r2SCAN calculations with VASP locate the share of Te replaced by Se giving CdTe (zinc blende) a lattice parameter a of 6.202 Å (tolerance 0.020 Å). Calculations are available only at 0, 25, 50, 75 and 100 %.

We begin at 0 % and obtain 6.558 Å. The first run, at an extreme setting, gave a value too high, so only settings on one side remain. 25 % is next and gives 6.453 Å. From a straight line through the last two points, the target lies near 85 %. The run at 75 %, closest to it, yields 6.243 Å. The step went the right way but not far enough, so 100 % follows. It gives 6.138 Å. The neighbouring settings 75 % and 100 % bracket the target of 6.202 Å, but neither result is within tolerance. The closest is 75 %, with 6.243 Å. Linear interpolation between the two reaches the target at about 85 %.